**A crystal with the wanted band gap among sheets that contain bromine**

Goal: among 11 sheets that contain bromine, find one with a band gap of 0.79 eV (tolerance 0.07 eV). Each candidate is calculated separately in CP2K 2026.2 at the PBEsol level.

Each candidate already has a calculated mean nearest-neighbour distance. These are:

| candidate | mean nearest-neighbour distance (Å) |
|---|---|
| LuNbBr2N2 | 2.2889 |
| TiBrO | 2.1908 |
| ZnSnI4Br2 | 2.7326 |
| ZnSnI2Br4 | 2.6710 |
| ScNbBr2N2 | 2.2541 |
| HgBr2 | 2.6513 |
| ZnSnBr6 | 2.6140 |
| NbInBr2N2 | 2.2705 |
| MnBrO | 2.1365 |
| YNbBr2N2 | 2.3094 |
| ZnGeBr6 | 2.5360 |

Earlier results for sheets that contain bromine show that those with a larger mean nearest-neighbour distance mostly have a larger band gap. This guides the choice.

Beginning with HgBr2 gives 2.10 eV.

To bring the value down, ScNbBr2N2 is chosen (mean nearest-neighbour distance 2.2541 Å, smaller). Result: 0.77 eV.

Match found. The search ends with this crystal.